The lattice parameter b of V3GeN (Cmcm) is to be brought to 9.9641 Å, within 0.0100 Å, by adjusting the pressure. All runs use r2SCAN in the unnamed code. Calculations are available only at the following settings: 0, 2.5, 5, 7.5 and 10 GPa.

A first calculation is made at 0 GPa, with the result 10.0350 Å. At this stage the result is too high. It is known that pressure usually shortens the lattice parameters. The search therefore moves to 5 GPa, where the value is 9.9100 Å. On a linear estimate from the last two runs, about 2.8 GPa is required. The run at 2.5 GPa, closest to this, gives 9.9700 Å. This meets the target within the tolerance. The search concludes after three runs.

Table of all runs, listed in the order of execution:

```
pressure (GPa)    b (Å)
0               10.0350
5                9.9100
2.5              9.9700
```